Among 14 crystals of space group P-6m2, one with a density of 17.532 g/cm³ is sought. The tolerance is 0.400 g/cm³. Calculations use EAM in LAMMPS 22 Jul 2025 and cover one candidate per run. Known mean atomic masses of the candidates:

| candidate | mean atomic mass (u) |
|---|---|
| AlCo3 | 51 |
| CoAg3 | 96 |
| Co3Ni3WMo | 79 |
| FePt9 | 181 |
| FeCo3 | 58 |
| Co3Pd | 71 |
| Co6NiAg | 65 |
| FePd9 | 101 |
| Ni2Pd | 75 |
| Ni3Pd | 71 |
| Co3Cu | 60 |
| Al7Cu | 32 |
| Au3Pd | 174 |
| FeNi9 | 58 |

Among crystals of space group P-6m2, a higher mean atomic mass mostly goes with a higher density. Earlier results show this. The search uses it as a guide.

First, FeNi9 is tried. Its density is 8.779 g/cm³. The last result is too low. A crystal with a higher mean atomic mass is next. This is Au3Pd, with a mean atomic mass of 174 u. It gives 17.572 g/cm³. The tolerance is met. This crystal is the result of the search.